### Strain along [0001] under uniaxial stress needed to reach a target mean nearest-neighbour distance for Zn7Se5S2 (R3m)

For Zn7Se5S2 (R3m), runs with PBE in VASP search for the strain along [0001] under uniaxial stress that brings the mean nearest-neighbour distance to 2.4346 Å, within 0.0006 Å. At settings other than 0, +0.75, +1.5 and +2.25 %, no runs can be done.

At 0 %, the first run gives 2.4311 Å. It is known that stretching a crystal usually moves its atoms apart. With the current value too low, that points to +0.75 %, and the run there gives 2.4346 Å. This falls within the tolerance, so the search for 2.4346 Å ends with two runs.